This search concerns 13 crystals that contain cadmium, of which one with a mean nearest-neighbour distance within 0.02 Å of 2.54 Å is to be found. Each candidate is evaluated separately in VASP with PBEsol.

The table below lists the candidates together with their mean atomic mass, which is available beforehand.

```
candidate      structure  mean atomic mass (u)
Mn3Cd3O8            C2/m                  45.0
HfCdSeO2          P4/mmm                  80.4
Li2CdSiSe4           I-4                  58.8
Zn4CdSeS4             Cm                  58.1
Li3Cd              Fm-3m                  33.3
CdHgTeS             P3m1                 118.2
Ba2CdHgSe4        Pmn2_1                 112.9
ZnCd3Se8             R-3                  86.2
CdCuAgSiSe4          I-4                  78.5
Zn7CdTe4Se2S2         Pm                  81.4
Cd3TeS2           Cmc2_1                  88.2
CdAs2             I4_122                  87.4
Cd2Bi           P6_3/mmc                 144.6
```

Earlier results for crystals that contain cadmium show that those with a higher mean atomic mass mostly have a larger mean nearest-neighbour distance. This is used to guide the choice of candidates.

Starting with Mn3Cd3O8, a value of 1.99 Å was obtained. As the last result is too low, Ba2CdHgSe4, with a higher mean atomic mass (112.9 u), was calculated next and gave 2.76 Å. A linear estimate from the last two points places the target near a mean atomic mass of 93.5 u. The closest remaining candidate is Cd3TeS2, at 88.2 u, which yielded 2.58 Å. A straight line through the last two results put the target at a mean atomic mass of about 82.7 u. Of the remaining candidates, Zn7CdTe4Se2S2 came nearest (81.4 u) and gave 2.48 Å. Joining the last two results by a straight line, the target corresponds to a mean atomic mass of approximately 85.5 u. The calculation for ZnCd3Se8, the nearest remaining candidate at 86.2 u, gave 2.50 Å. To bring the value up, the next pick had a higher mean atomic mass. It was CdAs2, whose mean atomic mass was 87.4 u, and the result was 2.53 Å. The result lies within the tolerance, and the crystal is taken as the one that was looked for.